For ScN (rock salt), the share of Sc replaced by In is sought that brings the lattice parameter a to 4.49 Å, within 0.01 Å, using LDA calculations in SIESTA. No setting other than 0, 25, 50, 75 and 100 % can be run.

At 100 %, the first run yields 4.64 Å. The opening run, at an extreme setting, gave too high a value. That leaves settings on a single side. Next is 75 %, with a result of 4.60 Å. The linear estimate from the last two runs is about 6 %. The closest setting available is 0 %, which gives 4.43 Å. A straight line through the last two runs reaches the target at about 26 %. The nearest available setting, 25 %, gives 4.49 Å. This matches the target within the tolerance. The search ends here, after four runs.

The runs, in the order performed, are as follows.

```
share replaced (%)  a (Å)
100                  4.64
75                   4.60
0                    4.43
25                   4.49
```